**Search among crystals that contain magnesium for a given band gap**

Using PBE in FLEUR MaX-R8.1, candidates from 13 crystals that contain magnesium are calculated one after another to find a band gap of 2.0 eV, within 0.2 eV. Structures used here come from an earlier relaxation with PBEsol.

Known in advance, the mean atomic mass of the candidates is shown below.

| candidate | mean atomic mass (u) |
|---|---|
| Mg3H3N (Pm-3m) | 12.85 |
| MgGeN2 (R3m) | 31.24 |
| MgZnTl2H6 (Fm-3m) | 50.45 |
| SrMg2As2 (P-3m1) | 57.21 |
| MgZn2O3 (P-3m1) | 33.84 |
| Mg3Sn (P6_3/mmc) | 47.91 |
| Mg3CdF8 (C2/m) | 28.11 |
| SrMg2Bi2 (P-3m1) | 110.84 |
| SrMg2Sb2 (P-3m1) | 75.95 |
| MgGeO3 (R-3) | 28.99 |
| Mg2CdP2 (P-4m2) | 44.59 |
| Mg2ZnO3 (C2/m) | 27.00 |
| MgZnO2 (P-6m2) | 30.42 |

Guiding the choice is a trend seen in earlier results for crystals that contain magnesium, where a higher mean atomic mass mostly goes with a smaller band gap.

Starting with Mg3CdF8, the calculation gives 5.4 eV. Too high. Next comes SrMg2Sb2, whose mean atomic mass is higher, at 75.95 u, and its result is 0.9 eV. Drawing a straight line through the two latest results gives a mean atomic mass of about 64.26 u. Among the remaining crystals, SrMg2As2 (57.21 u) is nearest, with a result of 1.3 eV. The value lies below the target, so the search turns to a lower mean atomic mass and takes Mg3Sn, at 47.91 u. This gives 0.0 eV. With Mg3Sn, the result moves away from the target, so the mean atomic mass cannot be all that matters. The search proceeds. Since the result is below the target, the next candidate has a lower mean atomic mass. The choice is MgGeO3 (28.99 u), which gives 4.0 eV. According to a straight line through the last two points, a mean atomic mass of about 38.45 u should meet the target. The closest remaining choice, MgZn2O3 at 33.84 u, gives 2.0 eV. That value lies close enough to 2.0 eV, and this crystal ends the search after six runs.